We have 11 crystals of the CsCl type, and we want to find one with a lattice parameter a of 3.075 Å, within 0.030 Å. The lattice parameter a is calculated with SCAN in VASP, one candidate at a time.

The following table gives the mean atomic mass of each candidate. These values are known before the search begins.

| candidate | mean atomic mass (u) |
|---|---|
| ZrOs | 140.73 |
| TiNb | 70.39 |
| TiRu | 74.47 |
| InSn | 116.76 |
| CsI | 129.91 |
| NiSn | 88.70 |
| AgBr | 93.89 |
| TiAl | 37.42 |
| ZrPd | 98.82 |
| GaNi | 64.21 |
| NbRu | 96.99 |

Among crystals of the CsCl type, a higher mean atomic mass mostly goes together with a larger lattice parameter a, as earlier results show. This gives us a useful hint for choosing the next candidate.

We start with GaNi, whose lattice parameter a comes out as 2.868 Å. Since the value is too low, a crystal with a higher mean atomic mass is chosen next. This is TiRu, with 74.47 u, and it gives 3.063 Å. This matches the target of 3.075 Å, so this crystal is the one we were looking for. The search took two runs.